At which thickness of a film with (100) faces does the minimum direct gap of Sc3AlN4 (I4/mmm) reach 0.351 eV, to within 0.020 eV? Calculations with PBEsol in VASP are used to find out. Calculations can be run only at the following settings: 4.4, 6.6, 8.8 and 11 Å.

At 6.6 Å, the starting point, the result is 0.504 eV. This is above the target. With only one result, the direction is not yet known, so a second run at 4.4 Å is needed. It yields 0.813 eV. The direction was wrong, so we try 11 Å, on the opposite side. The result is 0.355 eV. This is within the tolerance of the target, and the search is complete.

The table below lists every run described above, in the order in which it was carried out.

```
thickness (Å)  minimum direct gap (eV)
6.6                              0.504
4.4                              0.813
11                               0.355
```